Search among crystals that contain tellurium for a specified maximum zone-centre phonon frequency without LO shift

Which of 15 crystals that contain tellurium has a maximum zone-centre phonon frequency without LO shift of 138.92 cm⁻¹, within 9.00 cm⁻¹? To answer this, candidates are calculated one after another using LDA in SIESTA.

The candidates, with their previously known mean atomic masses, are these:

| candidate | mean atomic mass (u) |
|---|---|
| CdPbTe2 (R-3m) | 143.7 |
| CuTeCN (P6_3mc) | 54.3 |
| MgTe (wurtzite) | 76.0 |
| CdTe (P6_422) | 120.0 |
| NaAlTe2 (I-42d) | 76.3 |
| Ga2TeSe (P-6m2) | 86.5 |
| VTe2 (CdI2 type) | 102.0 |
| Sb2TeSe2 (R3m) | 105.8 |
| ZnTe (rock salt) | 96.5 |
| SnTe2 (Fd-3m) | 124.6 |
| InTe (P-6m2) | 121.2 |
| CdTe (wurtzite) | 120.0 |
| BiSbTeSe2 (R3m) | 123.3 |
| ScBiTeSe2 (R3m) | 107.9 |
| PtSnTe4 (P-3m1) | 137.4 |

Earlier results for crystals that contain tellurium show that those with a higher mean atomic mass mostly have a lower maximum zone-centre phonon frequency without LO shift, and this guides the choice of candidates.

1. A first calculation, for InTe, returns 214.76 cm⁻¹.
2. With the value above the target, a candidate with a higher mean atomic mass is needed, and SnTe2 (124.6 u) gives 138.74 cm⁻¹.

That matches the target of 138.92 cm⁻¹ to within tolerance, so this crystal is the one sought, found after two runs.